# Setting the lattice parameter a of FeNi4Ru3 (R-3m) by varying the pressure

We determine the pressure at which FeNi4Ru3 (R-3m) has a lattice parameter a of 5.141 Å. The tolerance is 0.003 Å. Calculations use PBE as implemented in VASP. Calculations are available only at 0, 2.5, 5 and 7.5 GPa.

The first run, at 0 GPa, gives 5.174 Å. The result to date is too high. The next step follows from the fact that pressure usually shortens the lattice parameters. Setting 2.5 GPa gives 5.156 Å.

A linear estimate from the last two runs points to about 4.6 GPa. We run the closest available setting, 5 GPa. This yields 5.139 Å. This agrees with the target within the tolerance, and the search ends.